**Screening crystals that contain tungsten for a wanted effective hole mass**

The aim is to find which of 8 crystals that contain tungsten has an effective hole mass of 0.668 mₑ, within 0.009 mₑ. The effective hole mass is calculated for one candidate at a time with vdW-DF-C09 in SIESTA 5.4.2. All structures used here had first been relaxed with PBE+D3(BJ).

Earlier calculations provide the band gap of each candidate, as listed below.

```
candidate        band gap (eV)
WMo3S8 (Cm)               0.78
WMoS4 (R3m)               0.79
WMo3S8 (Pmm2)             0.74
WMoSe3S (P3m1)            0.48
W4Se7S (P3m1)             0.74
WMo3S8 (Imm2)             0.76
W2TeSe3 (P-3m1)           0.38
WMo3SeS7 (P3m1)           0.58
```

Among crystals that contain tungsten, a larger band gap has mostly come with a smaller effective hole mass in earlier results. The search used this to decide which candidate to try.

1. WMoSe3S is calculated first, with a result of 0.860 mₑ.
2. Because this is too high, we move to a larger band gap and calculate WMo3S8 (Pmm2), whose band gap is 0.74 eV. This gives 0.673 mₑ.

This is within the tolerance, and the search ended after two runs with this crystal.